Setting the band gap of Li3ClO (Pm-3m) through the biaxial strain in the (111) plane

For Li3ClO (Pm-3m), a band gap of 5.488 eV is wanted, within 0.020 eV. The biaxial strain in the (111) plane that gives it is found from r2SCAN calculations in GPAW. Available settings: 0, +0.75, +1.5 and +2.25 %. No other settings can be run.

At +2.25 %, a first value of 5.334 eV is obtained. Too low a value was returned by the first run. That run had been made at an extreme setting. For this reason the remaining candidates all lie on one side, and +1.5 % is taken next. The result is 5.433 eV. The target is placed at about +1.08 % by a straight line through the last two runs. The run at +0.75 %, the nearest setting, gives 5.530 eV. Between +0.75 % and +1.5 %, no further settings are available. The target of 5.488 eV falls between their results, but neither is within the tolerance. The closer value, 5.530 eV, is given by +0.75 %. By a straight line between the two results, the target would be reached at about +1.07 %.